This section searches for the biaxial strain in the (110) plane that gives NaAgCl2 (P4/mmm) a static permittivity of 12.7, with a tolerance of 0.2. All runs use PBEsol, as implemented in VASP. The available settings are limited to 0, +0.8, +1.6 and +2.4 %.

At 0 %, the first run yields 9.5.
Settings on only one side remain after the first run, at an extreme setting, returned a value that is too low. Running +1.6 % next gives 11.0.
This step was in the right direction but too short. Continuing to +2.4 % gives 12.6.
The target is reached at +2.4 %, where the value is 12.6. In total, three runs were made.